### Which of the crystals that contain zirconium has the wanted Young's modulus

Among 10 crystals that contain zirconium, we look for one whose Young's modulus is 60.4 GPa, allowing 9.0 GPa. Each candidate's Young's modulus is calculated in turn using PET-OMat-S in UPET 0.3.1. We begin from the formation energies obtained in earlier calculations, shown for each candidate in the table that follows.

\begin{tabular}{lrr}
\hline
candidate & structure & formation energy (eV/atom) \\
\hline
ZrNb4CrN6 & P3m1 & -0.9872 \\
ZrNb2IrSi4 & Pm & -0.5490 \\
Zr3Hf5S4 & Cm & -1.0489 \\
YZr2Al3Ni3 & Imm2 & -0.6226 \\
ZrHfH2 & Pmm2 & -0.4162 \\
Zr2InTe3 & P-3m1 & -0.6079 \\
Zr2HfTi4TaSi8 & Cm & -0.7675 \\
ZrHf2CN2 & I4/mmm & -1.5649 \\
ZrHfMoN3 & P3m1 & -1.2823 \\
ZrV2N3 & P-3m1 & -1.2234 \\
\hline
\end{tabular}

To decide which candidate to try, we rely on earlier results for crystals that contain zirconium, in which those with a higher formation energy mostly have a lower Young's modulus. The first candidate is Zr3Hf5S4, whose Young's modulus comes out at 157.4 GPa. The value is too high. A higher formation energy should help, so we take Zr2HfTi4TaSi8, whose formation energy is −0.7675 eV/atom, and obtain 229.7 GPa. Contrary to the rule of thumb, Zr2HfTi4TaSi8 takes us further from the target. The formation energy evidently does not decide everything, and we go on from here. Since the result is above the target, we turn to a crystal with a higher formation energy, namely ZrHfH2 (−0.4162 eV/atom). It gives 59.4 GPa. We have therefore found the crystal in question and can stop here.